This part concerns W2Mo (CdI2 type). Using PET-MAD-S 1.6 calculations in UPET, I search for the biaxial strain in the (0001) plane at which its density is 16.47 g/cm³, give or take 0.03 g/cm³. I can only run calculations at the following settings: -1.5, -0.75, 0, +0.75 and +1.5 %.

I started at 0 %, which gives 16.17 g/cm³. The value so far was too low. Since stretching a crystal usually lowers its density, I moved to -0.75 %, on the side this points to, and obtained 16.31 g/cm³. The linear estimate from the last two runs is about -1.61 %. At -1.5 %, the nearest setting I can use, the result is 16.45 g/cm³. This meets the target within the tolerance, so I concluded the search after three runs.

I have collected every run mentioned above in the following table, in the order in which I made them.

```
strain (%),density (g/cm³)
0,16.17
-0.75,16.31
-1.5,16.45
```